Screening films with (001) faces by ionisation energy

This search asks which of 12 films with (001) faces has an ionisation energy of 8.26 eV to within 0.09 eV. Candidates are calculated one by one with HSE06, using VASP. We took the structures as relaxed with PBEsol and did not relax them again.

The band gap of each candidate is known from previous calculations and is given in the table.

| candidate | crystal structure | film | band gap (eV) |
|---|---|---|---|
| ZrHfO4(001) | – | 7 Å, O at the surface | 5.20 |
| MgO(001) | – | 10 Å, Mg at the surface | 4.97 |
| CsTlCl2(001) | – | 14 Å, Tl at the surface | 4.52 |
| NbInO4(001) | P2/c | 7.7 Å | 4.19 |
| HfO2(001) | – | 8 Å, O at the surface | 5.78 |
| NiWO4(001) | P2/c | 4.9 Å | 3.79 |
| PbF2(001) | – | 8 Å, Pb at the surface | 5.69 |
| MnWO4(001) | P2/c | 10.0 Å | 2.66 |
| TeO2(001) | P4_12_12 | 9.3 Å | 3.65 |
| RbHfAgTe3(001) | P2_1/m | 10.0 Å | 1.48 |
| SiGeN2O(001) | P2_1 | 9.6 Å | 4.16 |
| NaAsF6(001) | – | 8 Å, F at the surface | 7.72 |

In earlier results for films with (001) faces, a larger band gap usually came with a higher ionisation energy. The search makes use of this. The search begins with CsTlCl2(001). Its calculated ionisation energy is 6.83 eV. That falls short. A crystal with a larger band gap is next, namely HfO2(001) at 5.78 eV, giving 8.32 eV. This crystal is the one we were looking for.